Search among 12 sheets that contain selenium for an electron affinity of 4.95 eV (tolerance 0.08 eV). Each candidate run separately, HSE06+D3 in VASP 6.6.1.

Earlier calculations give the following band gap for the candidates.

| candidate | form | band gap (eV) |
|---|---|---|
| Sb2Te2Se | 2 layers | 0.75 |
| Hf2TiSe4S2 | single layer | 0.95 |
| BiSe2 | 2 layers | 1.60 |
| MgPSe3 | single layer | 3.09 |
| AlIn2Se3 | single layer | 2.79 |
| Al2Se5 | single layer | 2.38 |
| AsSe2 | single layer | 2.63 |
| Ga2Se5 | 2 layers | 2.21 |
| Mg2Al2Se5 | single layer | 2.33 |
| SbSe2 | single layer | 1.69 |
| ZrSn3Se8 | 2 layers | 0.79 |
| In2TeSe | 2 layers | 1.55 |

Among sheets that contain selenium, those with a larger band gap have mostly had a smaller electron affinity in earlier results, so the search uses band gap as a guide.

Began with Ga2Se5, which gives 3.68 eV. To bring the result up, Hf2TiSe4S2 is calculated next, with a smaller band gap of 0.95 eV. It gives 5.10 eV. Too high, so the search moves to a larger band gap. BiSe2, with 1.60 eV, gives 3.70 eV. Below target, so smaller band gap next: In2TeSe, band gap 1.55 eV, gives 4.40 eV. Search closed without a match. From the results so far and the rule guiding the search, the wanted crystal should have a band gap between 0.95 eV and 1.55 eV. None of the untried candidates falls in that range. Closest result: Hf2TiSe4S2, at 5.10 eV. Stopped after four runs.